The question addressed is which of 13 crystals that contain cadmium has a Young's modulus of 35 GPa, within 5 GPa. The Young's modulus is calculated one candidate at a time with SevenNet-0 in SevenNet.

Values of volume per atom from earlier calculations are given below for each candidate.

```
candidate,volume per atom (Å³)
Zn5CdSe3S3 (Cm),22.9
ZrHfCd2O6 (P4/mmm),14.0
CdSnF4 (R-3m),15.2
CdSi2GeO7 (C2),11.3
ZnCd2HgS4 (P3m1),24.9
Cd2AsBr (P3m1),33.4
Mg6CdO7 (I4/mmm),10.4
CaMg2CdSe4 (Cm),29.8
Zn3Cd6HgTe8Se2 (C2),33.0
Cd4Te2SeS (Pm),32.1
MgZn3Cd2O6 (C222),13.8
MnCdS2 (I-42d),23.9
Mg3Zn2CdS6 (Pm),22.6
```

Among crystals that contain cadmium, a larger volume per atom has mostly been found together with a lower Young's modulus in earlier results. The choice of the next candidate is guided by this.

1. A first calculation was made for Cd2AsBr, giving 13 GPa.
2. To bring the result up, a candidate with a smaller volume per atom is needed. The next calculation is for CaMg2CdSe4, with a volume per atom of 29.8 Å³, and gives 35 GPa.

With this result, the crystal sought is identified, and the search is stopped.